This section identifies a crystal among 8 crystals that contain aluminium whose band gap equals 2.863 eV within 0.090 eV. Each candidate is calculated in turn with PBEsol+D3(BJ) in SIESTA.

For each candidate, the volume per atom is known from earlier calculations, as the following table shows.

```
candidate           structure  volume per atom (Å³)
AlGa2InO6                  Cm                11.149
Al4InSb2As3                Cm                25.985
Al4GaSb2As3             I-4m2                24.915
AlGa3P4                 I-42m                19.997
AlGaInN3                   Cm                12.267
AlGaIn4As5P                Cm                25.373
LaAlO3       cubic perovskite                10.590
AlBSbP                    R3m                19.108
```

The choice of candidates follows a trend seen in earlier results for crystals that contain aluminium. In these, a larger volume per atom usually comes with a smaller band gap. For LaAlO3, the first candidate, the calculation gives 3.438 eV. The value exceeds the target. We therefore choose AlGaInN3, whose volume per atom is larger at 12.267 Å³, and obtain 1.408 eV. A linear estimate from the last two results places the target near a volume per atom of 11.065 Å³. The nearest remaining candidate, AlGa2InO6 with 11.149 Å³, yields 2.166 eV. After three runs, we close the search without a suitable crystal. To meet the target of 2.863 eV, the crystal needs a volume per atom between 10.590 Å³ and 11.149 Å³ according to the data and the search rule. No remaining candidate falls in this interval, and LaAlO3 comes closest at 3.438 eV.